The question for Mg3ZnTe4 (P-43m) is at which biaxial strain in the (111) plane its minimum direct gap reaches 1.66 eV, within 0.02 eV. We answer it with PBEsol calculations in the unnamed plane-wave code. The available settings are 0, +1.5, +3 and +4.5 %, and any answer must come from this list.

The search begins at 0 %, with a result of 1.84 eV. The first run already used the setting at the end of the range, and its value came out too high. Only settings on one side remain, so the next run used +1.5 %, which gave 1.67 eV. This result is inside the tolerance, so the search is complete.